# Finding the pressure at which InP (zinc blende) reaches a target density

Which pressure gives InP (zinc blende) a density of 5.035 g/cm³? We accept results within 0.020 g/cm³. The calculations use VASP 6.6.1 with PBEsol. Only a fixed set of settings can be used. These are 0, 2, 4 and 6 GPa.

We begin with 0 GPa and obtain 4.766 g/cm³.

From physics we know that pressure raises the density. The current value is too low, so we move to 4 GPa. The result is 5.026 g/cm³.

This is close enough to 5.035 g/cm³. The search ends after two runs.